This search varies the strain along [001] under uniaxial stress for Si2Ge3Sn (Imm2) until its transverse strain comes within 0.03 % of 0.15 %. Each run uses GFN1-xTB in tblite 0.8.0. Runs are possible only at -1, -0.5, +0.5 and +1 %.

The first try uses +0.5 % and yields -0.18 %.
The value so far is too low. Since a crystal that is stretched in one direction usually shrinks across it, the next run uses -0.5 %. It gives 0.17 %.
The value falls within the tolerance. No further run is needed.
The runs, interpolated, place exactly 0.15 % at roughly -0.443 %.